At which biaxial strain in the (010) plane does Ti3Nb2Cr3N8 (Pm) reach a volume per atom of 9.363 Å³, within 0.030 Å³? PBEsol calculations in the unnamed plane-wave code answer this. The search is restricted to the settings 0, +1.2, +2.4 and +3.6 %.

The first run, at 0 %, gives 9.280 Å³. The value is too low. Since stretching a crystal usually gives it more volume, the next setting is +1.2 %, which gives 9.424 Å³. The search ends without a match. The results for 0 % and +1.2 % enclose 9.363 Å³, yet both miss the tolerance, +1.2 % being closer with 9.424 Å³. A straight line gives about +0.7 %.